**ScInTe2S (single layer): biaxial strain in its plane required for a target film height**

The film height of ScInTe2S (single layer) is to be brought to 6.561 Å (tolerance 0.010 Å) by varying the biaxial strain in its plane. Each run uses LDA in CP2K. Runs can be set up at -2, -1, 0, +1 and +2 %. Intermediate settings are not possible.

First run at 0 %: 6.461 Å. Result too low, direction unknown from one point. Run at -1 % gives 6.525 Å. Straight-line estimate: -1.6 %. Next run at the nearest available setting, -2 %. Result 6.590 Å. Search ended without a match. The results for -2 % and -1 %, which are neighbouring settings, lie on either side of 6.561 Å, both outside tolerance. -2 % is closest at 6.590 Å. Interpolated setting for the target: about -1.6 %.